Which of 16 crystals that contain indium has a band gap of 2.316 eV, within 0.080 eV? We calculate the band gap for one candidate at a time, using LDA in SIESTA 5.4.2. The crystal structures were relaxed beforehand with PBE, a different method from the one used for these values.

The mean atomic mass of every candidate is known beforehand and is shown below.

```
candidate     structure  mean atomic mass (u)
Sc4Al2InN7          R3m                  31.9
In3AsP2            Imm2                  80.2
AlIn2N3          Cmc2_1                  49.8
InAs           wurtzite                  94.9
Sc4AlInN6          C2/m                  33.8
In5As2P2N           R3m                  80.0
AlIn2As3          I-4m2                  80.2
InAgAu3            P3m1                 162.7
AlGaInN3           P3m1                  42.3
Ga3InSb4            R3m                 101.4
GaIn2P3           I-4m2                  65.4
Al2InSb3           P3m1                  89.0
Al2GaInAs2P2       P3m1                  56.3
Cs2ScInI6         Fm-3m                 118.7
Al3InN4              Cm                  31.5
InGaZnO4            R3m                  44.8
```

Among crystals that contain indium, a higher mean atomic mass has mostly gone with a smaller band gap in earlier results. This helps us decide which candidate to try.

First in line is AlGaInN3. The calculated band gap is 0.843 eV.

The result falls short of the target. So we look for a lower mean atomic mass and take Al3InN4, with 31.5 u. Its result is 2.330 eV.

This is within the tolerance of the target, so this crystal is the one we were looking for.